The biaxial strain in the (100) plane at which the volume per atom of CoPdPt2Si4 (Pm) attains 14.67 Å³, to within 0.03 Å³, is to be determined. For this purpose, calculations are carried out with PBE using VASP. The settings open to calculation are restricted to -2, -1, 0, +1 and +2 %.

The search is begun at 0 %, where 14.32 Å³ is obtained.

Because the current result is too low and stretching a crystal usually gives it more volume, the search proceeds to +1 %. The value found there is 14.49 Å³.

A straight line through the last two runs reaches the target at about +2.1 %. The nearest available setting is +2 %, which gives 14.67 Å³.

This value lies within the tolerance of the target, so the search is concluded after three runs.